# Crystals that contain lead: picking one by its net spin moment per atom

Which of these 9 crystals that contain lead has a net spin moment per atom of 1.6 μB, within 0.1 μB? We find out by running PBEsol in FLEUR on one candidate at a time. Here is the density of states near the Fermi level for each candidate, taken from earlier calculations.

\begin{tabular}{lrr}
\hline
candidate & structure & DOS within 0.2 eV of the Fermi level (states/eV per atom) \\
\hline
VPbO3 & cubic perovskite & 0.354 \\
RuSnPb2O6 & I4/m & 0.453 \\
TiMnPb2O6 & P4/mmm & 0.147 \\
CoPb3S4 & Cmmm & 0.538 \\
MnPb & P2\_13 & 0.932 \\
FePb2TeSe2 & P3m1 & 0.892 \\
HfRuPb2O6 & C2/m & 0.301 \\
CoPb & CsCl type & 0.728 \\
FeNiHgPb & P4mm & 0.844 \\
\hline
\end{tabular}

Earlier results for crystals that contain lead show that those with a higher density of states near the Fermi level mostly have a larger net spin moment per atom. We use that to pick which candidate to try. The first candidate is RuSnPb2O6, which gives 0.2 μB. That is too low, so we pick a crystal with a higher density of states near the Fermi level: FePb2TeSe2, at 0.892 states/eV per atom, which gives 0.6 μB. Since we're below the target, we try MnPb, with its higher density of states near the Fermi level of 0.932 states/eV per atom. It gives 1.6 μB. This crystal meets 1.6 μB, and we need to look no further.